**Finding the biaxial strain in the (0001) plane at which Al4C3 (R-3m) reaches a target minimum direct gap**

For Al4C3 (R-3m), which biaxial strain in the (0001) plane brings the minimum direct gap to 1.884 eV? We accept a result within 0.005 eV. Calculations are done with WC, using SIESTA. Runs are possible only at -1.5, 0, +1.5 and +3 %.

Starting at 0 % gives 1.918 eV. That is above the target. A single run cannot tell the direction, so we also try +1.5 %. It gives 1.883 eV. This meets the target of 1.884 eV. The search took two runs. To hit 1.884 eV exactly, the setting would be about +1.46 %. This is an interpolation between the runs.